We looked for the biaxial strain in the (0001) plane that brings the density of Li8HfO6 (R-3) to 4.140 g/cm³, with a tolerance of 0.020 g/cm³, using PBEsol in Quantum ESPRESSO 7.5. The runs were limited to -1.5, 0, +1.5 and +3 %, so no other settings were available to us.

At -1.5 %, the result is 4.264 g/cm³. Since stretching a crystal usually lowers its density and our value was too high, it made sense to try 0 % next. That run gave 4.175 g/cm³. The direction was right but the step too short. At +1.5 %, further along, the result is 4.088 g/cm³. In the end no setting worked. The settings 0 % and +1.5 % are neighbours, and 4.140 g/cm³ falls between their results, yet both miss the tolerance. The nearest is 0 %, giving 4.175 g/cm³, and a linear interpolation puts the target at roughly +0.6 %.